Which biaxial strain in the (001) plane gives VC (rock salt) a density of 5.711 g/cm³, within 0.020 g/cm³? Runs with PET-OMat-S in UPET settle it. No setting other than -2, -1, 0, +1 and +2 % can be run.

A first calculation at −1 % yields 5.904 g/cm³. The current result is too high. Because stretching a crystal usually lowers its density, the step goes to 0 %. It gives 5.804 g/cm³.

From a straight line through the last two points, the target lies at about +0.9 %. At +1 %, the nearest available setting, the run gives 5.715 g/cm³. The result is close enough to 5.711 g/cm³, and the search ends here.

Table of the runs described above, in the order made:

| strain (%) | density (g/cm³) |
|---|---|
| −1 | 5.904 |
| 0 | 5.804 |
| 1 | 5.715 |